## Finding the biaxial strain in the (001) plane that gives ZrHf2TiO8 (P2) the wanted in-plane stress

At which biaxial strain in the (001) plane does the in-plane stress of ZrHf2TiO8 (P2) reach -5.724 GPa, within 0.600 GPa? We answer this with PBEsol calculations in VASP. Only -2, -1, +1 and +2 % are available as settings for the runs.

We start at -1 % and get -2.736 GPa.

With the value too high, we turn to -2 %, because more stretching needs more tensile stress. This run gives -5.520 GPa. That is close enough to the target of -5.724 GPa, and the search ends.